At what biaxial strain in the (001) plane does the Fermi velocity of Al2Ni (Immm) come to 7.465 ×10⁵ m/s, within 0.001 ×10⁵ m/s? The runs below, done with PBE in GPAW 26.7.0, answer this. I should say that runs are possible at -2.4, -1.6, -0.8 and 0 % and at nothing in between.

I started at 0 %, which gave 7.720 ×10⁵ m/s. Next comes -1.6 %, with a result of 7.462 ×10⁵ m/s. The reason for this choice is that the first run, at an end of the available settings, gave a value that was too high, which leaves only one side open. Since the target falls between the results at -1.6 % and 0 %, I tried -0.8 %, which lies between them. The result was 7.465 ×10⁵ m/s. This result is close enough to 7.465 ×10⁵ m/s, so no further runs are needed. The search took three runs in total.